A crystal is sought among 10 films that contain oxygen whose electron affinity lies within 0.1 eV of 2.8 eV. The candidates are calculated in turn with BLYP, run in SIESTA 5.4.2. The structures used here come from an earlier relaxation with PBEsol. Earlier calculations have already determined the band gap of each candidate. These values are listed here.

```
candidate          crystal structure                    film  band gap (eV)
AlGaO3(0001)                     R-3                  17.7 Å          3.896
Y3Al3S2O7(11-20)                   –   8 Å, S at the surface          3.104
Ga2O3(0001)                     R-3c                   9.0 Å          2.878
Li2NbBiO6(11-20)                 R-3                   7.8 Å          0.994
LuYO3(11-20)                    P3m1                   3.6 Å          3.062
ZrTiPb2O6(010)                  Amm2                  16.0 Å          2.537
GaCuO2(100)                   Pna2_1                  13.3 Å          0.235
Y3Al3Se2O7(11-20)                  –  8 Å, Se at the surface          2.647
ScInO3(11-20)                    R3c                   8.1 Å          2.124
NbCoO4(100)                     C2/m                   5.8 Å          0.240
```

For films that contain oxygen, earlier results suggest that a larger band gap usually comes with a smaller electron affinity, so the choice follows that trend.

We start with Y3Al3Se2O7(11-20), which gives 4.1 eV.

The result is above the target. The next candidate should have a larger band gap, and AlGaO3(0001) (band gap 3.896 eV) gives 2.6 eV.

A candidate with a smaller band gap should bring the value up. The next one is Y3Al3S2O7(11-20), whose band gap is 3.104 eV, and it gives 3.9 eV.

In all, three runs were made, with 2.8 eV as the aim. The results and the guiding rule narrow the band gap of the wanted crystal to the range from 3.104 eV to 3.896 eV. No candidate still untried lies in this range, so the search closes without a match. The best result was AlGaO3(0001)'s, at 2.6 eV.